Screening crystals of space group R-3m by density

Among 14 crystals of space group R-3m, we search for a density of 21.0 g/cm³, with a tolerance of 0.5 g/cm³. The density is calculated for one candidate after another, with r2SCAN in the unnamed plane-wave code. The table below gives the known mean atomic mass of every candidate.

| candidate | mean atomic mass (u) |
|---|---|
| AgPd | 107 |
| Hf2Ti2C3N | 63 |
| CoAg | 83 |
| KGdTe2 | 113 |
| HfNb3O8 | 49 |
| PdPt | 151 |
| CoNi2RuSi8 | 42 |
| HfTi3O8 | 38 |
| In | 115 |
| Pt | 195 |
| CeSnO4 | 54 |
| LaSiO | 61 |
| CuPd | 85 |
| AuPd | 152 |

The choice was guided by earlier results for crystals of space group R-3m. In that group, those with a higher mean atomic mass mostly have a higher density.

We start with AgPd. The result is 11.2 g/cm³. This is too low. So we pick a crystal with a higher mean atomic mass: Pt, with 195 u. It gives 21.1 g/cm³. This result is within the tolerance, so the search is over. This is the crystal we wanted.